The question was which of 9 crystals that contain ruthenium had a net spin moment per atom of 0.60 μB, within 0.04 μB. The net spin moment per atom was calculated for one candidate at a time with SCAN in VASP.

The density of states near the Fermi level of each candidate, known from earlier calculations, was as follows.

| candidate | DOS within 0.2 eV of the Fermi level (states/eV per atom) |
|---|---|
| CdNi2Ru (Heusler) | 0.974 |
| TaRuC2 (P4/mmm) | 0.471 |
| BaRuO3 (cubic perovskite) | 0.255 |
| Hf2RuSiN4 (Pmmm) | 0.179 |
| AgRu (WC type) | 0.757 |
| FeRu (CsCl type) | 1.329 |
| Sr2HfRuO6 (I4/m) | 0.682 |
| CoRu (CsCl type) | 1.164 |
| Sr2HfRuO6 (P4/mmm) | 0.151 |

In earlier results for crystals that contain ruthenium, those with a higher density of states near the Fermi level tended to have a larger net spin moment per atom. Candidates were chosen with this in mind.

The first candidate was CdNi2Ru, whose net spin moment per atom came out as 0.72 μB.

Too high. The search moved to a lower density of states near the Fermi level and chose AgRu, at 0.757 states/eV per atom, which gave 0.62 μB.

The crystal therefore met the requirement, and the search stopped here.